Which of the crystals with the wurtzite structure has the wanted band gap

Among 11 crystals with the wurtzite structure, one is sought whose band gap lies within 0.20 eV of 3.10 eV. Candidates are calculated one after the other, using G0W0@PBE in VASP 6.6.1. Before these calculations, each structure had been relaxed with LDA.

The table below gives the known mean atomic mass of every candidate.

```
candidate,mean atomic mass (u)
AlAs,50.95
CdTe,120.00
AlP,28.98
ZnO,40.69
InP,72.90
GaP,50.35
SnC,65.36
BN,12.41
ZnSe,72.18
AlN,20.49
GaSb,95.74
```

Earlier data on crystals with the wurtzite structure link the mean atomic mass to the band gap. A higher mean atomic mass there mostly means a smaller band gap. This directs the search.

1. The search starts with SnC. The result is 1.68 eV.
2. The result is below the target. The next candidate should have a lower mean atomic mass. ZnO, at 40.69 u, gives 2.14 eV.
3. The value falls short. Moving to a lower mean atomic mass, the next candidate is AlN (20.49 u). It gives 5.99 eV.
4. A straight line through the last two results puts the target at a mean atomic mass of about 35.65 u. Of the candidates left, AlP comes nearest, with 28.98 u. It gives 2.79 eV.

This search ends with no crystal found. It used four runs. The wanted mean atomic mass is expected between 20.49 u and 28.98 u, based on the results and the search rule. The candidates not yet computed all fall outside that range. The best result is 2.79 eV, obtained for AlP.